## A search over the biaxial strain in the (001) plane for a target mean nearest-neighbour distance in Fe2Co2N (P4/mmm)

The question here is at which biaxial strain in the (001) plane the mean nearest-neighbour distance of Fe2Co2N (P4/mmm) reaches 2.0050 Å, within 0.0020 Å. Calculations with PBE in VASP answer it. One thing to be aware of is that the setting cannot be varied freely. Runs are possible at -3.6, -2.4, -1.2 and 0 % and at no other values.

At 0 %, the starting point, the result is 2.0215 Å. The current result is too high, and stretching a crystal usually moves its atoms apart. Putting those two together, the next setting to try was −1.2 %. It gave 2.0169 Å. A straight line through the last two runs reaches the target at about −4.3 %. The nearest setting available is −3.6 %, which gives 1.9876 Å. If the value changed linearly, the target would be reached near −2.2 %. So the next run is at −2.4 %, the nearest setting available, giving 2.0044 Å. That is close enough to 2.0050 Å, so no further runs were needed.